We have 14 crystals that contain titanium and want one whose maximum zone-centre phonon frequency without LO shift is 616.54 cm⁻¹, give or take 20.00 cm⁻¹. The maximum zone-centre phonon frequency without LO shift is calculated with the unnamed plane-wave code at the PBEsol level, one crystal at a time.

Before we start, here is the mean atomic mass of each candidate, which is known in advance.

| candidate | mean atomic mass (u) |
|---|---|
| Ti2TaMo3 (P4/mmm) | 94.1 |
| Zr2TiTaN4 (P4/mmm) | 58.4 |
| TiNb2MoN4 (P3m1) | 48.2 |
| Ti2CuAg (P3m1) | 66.8 |
| ZrTiSi2 (Pmc2_1) | 48.8 |
| TiPb2O6 (C222) | 62.0 |
| TiNbCr2O8 (Cmmm) | 31.1 |
| TiTaRu2 (P-6m2) | 107.7 |
| Ti3Nb2N5 (R-3m) | 39.9 |
| TiAl2Rh (P3m1) | 51.2 |
| TiO2 (P6_222) | 26.6 |
| ZrHf2TiN4 (I4/mmm) | 69.0 |
| Ti2BC (P2_1/m) | 29.6 |
| TiTaAl2 (I4/mmm) | 70.7 |

We can use earlier results for crystals that contain titanium here: those with a higher mean atomic mass mostly have a lower maximum zone-centre phonon frequency without LO shift, so this guides the choice. First, Ti2BC: the calculation gives 767.74 cm⁻¹. That is too high, so we pick a crystal with a higher mean atomic mass: TiNb2MoN4, whose mean atomic mass is 48.2 u. It gives 613.89 cm⁻¹. This is within the tolerance, so this crystal is the one we were looking for.